### Finding the pressure that gives Sr2MgNb2PbO9 (P-3m1) a chosen lattice parameter c

We want to find the pressure at which Sr2MgNb2PbO9 (P-3m1) has a lattice parameter c of 6.7981 Å, within 0.0100 Å. To find it, we use calculations with PBE, carried out in VASP 6.6.1. Calculations are available only at the following settings: 0, 5, 10, 15 and 20 GPa.

Our starting point is 0 GPa, which gives 7.0069 Å.
The value so far is too high. Since pressure usually shortens the lattice parameters, the next setting should lie on the side this indicates, so we try 5 GPa. It gives 6.9288 Å.
A straight line through the last two runs reaches the target at about 13.4 GPa. The nearest available setting is 15 GPa, which gives 6.8040 Å.
The result lies within the tolerance, so no further runs are needed.